This section finds, by PBEsol calculations in VASP 6.6.1, the biaxial strain in the (100) plane at which the volume per atom of TaW3Si3Ge (Pmm2) comes within 0.020 Å³ of 14.761 Å³. Calculations are available only at -2.4, -1.6, -0.8 and 0 %.

Starting at 0 %, the value obtained is 14.975 Å³.

The result is too high. The next setting, −0.8 %, was taken on the side indicated by the fact that stretching a crystal usually gives it more volume. It gave 14.853 Å³.

The straight line through the previous two results meets the target at roughly −1.40 %, so the next run is at −1.6 %, the closest setting available. It gives 14.756 Å³.

This is within the tolerance of the target, and the search ends.